The band gap of crystals that contain bromine and the choice of a suitable crystal

Using rev-vdW-DF2 in Quantum ESPRESSO, the band gap is calculated for one candidate after another, in order to find which of 13 crystals that contain bromine reaches 1.77 eV within 0.09 eV. The volume per atom of each candidate is known from earlier calculations and is listed below.

```json
[
  {"candidate": "SnPbBr4", "structure": "R-3m", "volume per atom (Å³)": 34.990},
  {"candidate": "Cu2PBr", "structure": "P-6m2", "volume per atom (Å³)": 20.491},
  {"candidate": "NbBrN", "structure": "Pmn2_1", "volume per atom (Å³)": 21.446},
  {"candidate": "Ga2AsBr", "structure": "R3m", "volume per atom (Å³)": 28.282},
  {"candidate": "PbBr2", "structure": "R-3m", "volume per atom (Å³)": 35.839},
  {"candidate": "HgBr", "structure": "I4/mmm", "volume per atom (Å³)": 30.780},
  {"candidate": "PdBrCl", "structure": "R3m", "volume per atom (Å³)": 22.379},
  {"candidate": "AuBr", "structure": "P4_2/ncm", "volume per atom (Å³)": 27.774},
  {"candidate": "SnPbBr4", "structure": "C2/m", "volume per atom (Å³)": 34.997},
  {"candidate": "GaCBr", "structure": "P-3m1", "volume per atom (Å³)": 17.249},
  {"candidate": "NbWP2Br2", "structure": "P-6m2", "volume per atom (Å³)": 19.390},
  {"candidate": "PbBr2", "structure": "CdI2 type", "volume per atom (Å³)": 35.511},
  {"candidate": "WPBr", "structure": "P-6m2", "volume per atom (Å³)": 18.410}
]
```

The choice is guided by earlier results for crystals that contain bromine: where the volume per atom is larger, the band gap is mostly larger as well. Starting with PbBr2 (CdI2 type), the calculated band gap is 2.35 eV. As the value exceeds the target, the next candidate should have a smaller volume per atom. This is HgBr, at 30.780 Å³, which gives 1.71 eV. This crystal therefore satisfies the condition, and the search ends after two runs.